At which pressure does the elastic constant C44 of LiH (rock salt) reach 55.5 GPa? A deviation of 1.0 GPa is allowed. The runs use PBEsol in VASP. The settings at which a calculation may be performed are restricted to 0, 5, 10 and 20 GPa.

At 0 GPa, the first run yields 49.1 GPa. An end setting was tried first, and the value was too low. The remaining settings all lie on one side of it. Next comes 5 GPa, which gives 55.0 GPa. The target is 55.5 GPa, and this is within the tolerance. We stop here.